The task is to find the strain along [11-20] under uniaxial stress at which LiTaO3 (R3c) has a mean nearest-neighbour distance of 1.9543 Å, within 0.0005 Å, using PBE calculations in the unnamed plane-wave code. Not every setting is open to calculation. Runs can be carried out at -1.5, -0.75, 0, +0.75 and +1.5 % only.

The search opens at -0.75 %, with a result of 1.9464 Å. The result so far is too low, and physics points the way: stretching a crystal usually moves its atoms apart. Moving accordingly to 0 % gives 1.9515 Å. Going by a straight line through the last two runs, the target should be near +0.41 %. The nearest setting, +0.75 %, produces 1.9528 Å. A straight line through the last two runs reaches the target at about +1.62 %. The nearest available setting is +1.5 %, which gives 1.9540 Å. At +1.5 %, with 1.9540 Å, the target of 1.9543 Å is reached within the tolerance.